At which strain along [010] under uniaxial stress does the density of AuPdSn4Sb4 (C222) come to 7.988 g/cm³, within a tolerance of 0.005 g/cm³? Calculations with MACE-MPA-0, carried out in MACE, are used to answer this. Runs were possible at -1.2, 0, +1.2 and +2.4 % only, and the discussion below is confined to these settings.

A first run is made at 0 %, yielding 8.020 g/cm³.

At +2.4 %, the calculation gives 7.955 g/cm³. This setting was selected because the preceding value was too high and because stretching a crystal usually lowers its density.

From the last two runs, a linear estimate gives about +1.2 %. Of the available settings, +1.2 % lies closest, and it yields 7.988 g/cm³.

The result agrees with the target of 7.988 g/cm³ to within the tolerance, so no further runs are required.

The entries below correspond to the runs just described and are given in the order of execution.

```
strain (%),density (g/cm³)
0,8.020
2.4,7.955
1.2,7.988
```